The target for Nb2Co2SiGe (P-4m2) is a uniaxial stress of −7.689 GPa, within 0.700 GPa. The setting to find is the strain along [001] under uniaxial stress, and r2SCAN calculations in VASP are used for it. The available settings are -2.4, -1.2, +1.2 and +2.4 %, and no others.

Run one is at +1.2 % and yields 3.328 GPa. We are too high at the moment. Since more stretching needs more tensile stress, −2.4 % is the sensible next step. It comes out at −7.455 GPa. This meets the target, and we stop.